### Progress on screening crystals that contain magnesium by band gap

We have 12 crystals that contain magnesium and want one whose band gap is 3.94 eV, give or take 0.10 eV. The band gap is calculated with rSCAN in VASP 6.6.1, one candidate at a time. Before these calculations, we relaxed all structures with PBE. Here is the mean atomic mass of each candidate, which we already know:

| candidate | structure | mean atomic mass (u) |
|---|---|---|
| MgNbOs2C4 | P4mm | 68.21 |
| Mg5CdO6 | C2/m | 27.49 |
| MgTiOs2C4 | P4mm | 62.58 |
| MgZn2O3 | P6_3mc | 33.84 |
| Mg2ZrTiO6 | P4/mmm | 28.37 |
| MgHfOs2C4 | P4mm | 78.91 |
| MgBeTe4 | P2_1/c | 90.62 |
| MgGa4CdO8 | F-43m | 38.83 |
| Mg4Zn3O7 | R3m | 28.95 |
| MgO | P6_3/mmc | 20.15 |
| MgSn5As4 | P-42m | 91.75 |
| Mg2Zn3CdO6 | P3m1 | 37.76 |

In earlier results for crystals that contain magnesium, those with a higher mean atomic mass have tended to show a smaller band gap, and we use that to choose the next candidate.

1. We began with MgNbOs2C4, whose band gap comes out at 0.00 eV.
2. Since we fell short, the next candidate is MgO, whose mean atomic mass is lower at 20.15 u. It comes out at 3.90 eV.

This crystal meets the target of 3.94 eV, which completes the search.